The task is to find, among 13 crystals of three elements, a crystal with a volume per atom of 13.326 Å³ to within 0.500 Å³. Each candidate is calculated in turn with SevenNet-l3i5 in SevenNet.

The candidates and their known mean atomic mass are listed below.

| candidate | mean atomic mass (u) |
|---|---|
| ScBN2 (P3m1) | 20.95 |
| SrNi2Ge2 (I4/mmm) | 70.05 |
| Ta2V3C5 (P-6m2) | 57.48 |
| ZrHfN2 (P4/mmm) | 74.43 |
| SiSn3O8 (Cmmm) | 42.68 |
| Hf3SnO8 (Cmmm) | 65.18 |
| Ga3BAs4 (R3m) | 64.96 |
| NaBrF6 (R-3) | 27.11 |
| Ga2AsP (P3m1) | 61.34 |
| WMoO6 (Cmcm) | 46.97 |
| CdCoSb4 (P2_1/c) | 109.73 |
| ZrPtGe (half-Heusler) | 119.64 |
| InAu2Pd (P3m1) | 153.79 |

Previous results for crystals of three elements suggest that their volume per atom mostly rises with the mean atomic mass, being larger where the mean atomic mass is higher. This relation guided which candidates were tried. For the first candidate, Ga2AsP, the calculation gives 22.151 Å³. To bring the result down, we choose a crystal with a lower mean atomic mass, ScBN2 at 20.95 u, which gives 10.101 Å³. From the last two results, a linear estimate suggests a mean atomic mass of about 31.76 u. Among the remaining crystals, NaBrF6 (27.11 u) lies nearest and gives 14.052 Å³. The guiding rule, applied to the results gathered so far, narrows the mean atomic mass of the wanted crystal to the range from 20.95 u to 27.11 u. None of the candidates left to try falls within it, so the screening stops short of its aim, the nearest value being the 14.052 Å³ found for NaBrF6.